## Screening of crystals of space group P3m1 for a chosen Debye temperature

The question is which of 12 crystals of space group P3m1 has a Debye temperature of 553.1 K, within 20.0 K. The Debye temperature is calculated with MACE-MPA-0 in MACE, one candidate at a time. For each candidate, the volume per atom was calculated earlier. The table below collects these values.

\begin{tabular}{lr}
\hline
candidate & volume per atom (Å³) \\
\hline
AlGaBi2 & 33.015 \\
TaGaN2 & 12.526 \\
ZrTiCrN3 & 9.952 \\
Mg4TeS3 & 25.914 \\
Al2InSb3 & 31.828 \\
GaInSb2 & 32.881 \\
TaNb5N6 & 12.899 \\
MgCd2SeS2 & 26.520 \\
CuAgAu4Sn6 & 23.163 \\
HfWMo2N4 & 10.556 \\
Zn2TeSe & 26.712 \\
Co3CuAg2 & 13.698 \\
\hline
\end{tabular}

The choice of candidates relies on earlier results for crystals of space group P3m1. There, the Debye temperature mostly falls as the volume per atom rises. Those with a larger volume per atom mostly have a lower Debye temperature. Run 1: CuAgAu4Sn6. Result: 144.7 K. The result falls short. The search moves to a smaller volume per atom. The candidate is ZrTiCrN3, at 9.952 Å³. The result is 652.8 K. The last two results define a straight line. It reaches the target near a volume per atom of 12.544 Å³. TaGaN2 is the nearest candidate left, at 12.526 Å³. It gives 337.6 K. Linear estimate: volume per atom of about 10.766 Å³. Nearest remaining candidate: HfWMo2N4, at 10.556 Å³. Result: 553.0 K. The calculation for HfWMo2N4 gives 553.0 K. The target is met after four runs.